## Screening crystals that contain tin for a chosen value of minimum direct gap

Among 8 crystals that contain tin, we look for one whose minimum direct gap is 1.567 eV, allowing 0.040 eV. Each candidate's minimum direct gap is calculated in turn using HSE06@PBE in GPAW 26.7.0. All structures had been relaxed with PBE+D3(BJ) before the properties were calculated with a different method. The mean atomic mass is already known for every candidate and is listed below:

```
candidate,mean atomic mass (u)
ZrSnSe3S (Cm),79.82
CdSnO2 (P2_1/m),65.78
MgSnO2 (Cm),43.75
Sn5Se2S8 (P3m1),67.20
HgSnSe2 (Cm),119.31
SnBr4 (I4/mmm),87.67
Sn3Se4S2 (R3),81.79
ZnSnTe2 (R3m),109.82
```

Since earlier results for crystals that contain tin show that a higher mean atomic mass mostly comes with a smaller minimum direct gap, we choose the next candidate with this in mind.

For the first candidate, SnBr4, the calculation gives 1.483 eV.

The value is too low. A lower mean atomic mass should help, so we take Sn3Se4S2, whose mean atomic mass is 81.79 u, and obtain 1.544 eV.

This is the crystal we were looking for, so the search ends here after two runs.